This search varies the biaxial strain in the (110) plane for GeSe2 (I-42d). The target volume per atom is 27.67 Å³, within 0.07 Å³. Each run is a calculation with PBEsol in the unnamed code. Runs are possible only at -3, -1.5, 0, +1.5 and +3 %.

The search starts at 0 %. The result is 26.83 Å³. Result so far: too low. From physics, stretching a crystal usually gives it more volume. The search therefore continues with +1.5 %, which gives 27.22 Å³. The last two runs define a straight line. It meets the target near +3.2 %. The closest setting is +3 %, which gives 27.64 Å³. The setting +3 % gives 27.64 Å³, which meets the target. The search used three runs.